The formation energy of TiSi3O8 (P3m1) should come to -2.268 eV/atom, within 0.080 eV/atom. I search over the share of Si replaced by Sn, with PBEsol in the unnamed code. My choice is limited to 0, 33.3, 66.7 and 100 %.

I begin with 100 % and get -1.679 eV/atom.
I started at one end of the available settings and the value was too high. Every remaining setting lies on one side. With 33.3 % the value is -2.467 eV/atom.
The results at 33.3 % and 100 % bracket the target. At 66.7 %, between them, I get -2.066 eV/atom.
No setting meets the tolerance. The target lies between the results of 33.3 % and 66.7 %, but neither is close enough. The closer one is 33.3 %, with -2.467 eV/atom. A straight line between the two results reaches -2.268 eV/atom at about 50 %.